At which biaxial strain in the (001) plane does the volume per atom of NiPd3Ge4 (Pm) reach 16.442 Å³, within 0.020 Å³? Calculations with PBE in CP2K 2026.2 answer this. No setting other than -1.2, 0, +1.2 and +2.4 % can be run.

Starting at +1.2 %, we obtain 16.293 Å³. The current value is too low. Stretching a crystal usually gives it more volume, so +2.4 % is the next choice, and it gives 16.454 Å³. That is within tolerance, so no further run is needed. The search took two runs. Interpolation between the runs gives about +2.31 % for exactly 16.442 Å³.